Target: a mean nearest-neighbour distance of 2.250 Å for Zr3MoC4 (C2/m), within 0.001 Å. Setting varied: strain along [001] under uniaxial stress. Method: PBEsol in VASP. Keep in mind that the calculations are available at 0, +1.5, +3 and +4.5 % and at no other settings.

The first run, at +1.5 %, gives 2.257 Å. At this point the result is too high. It is known that stretching a crystal usually moves its atoms apart. Following that, the next run uses 0 %, and the value there is 2.250 Å. This falls inside the tolerance, so no further runs are needed. In total the search took two runs.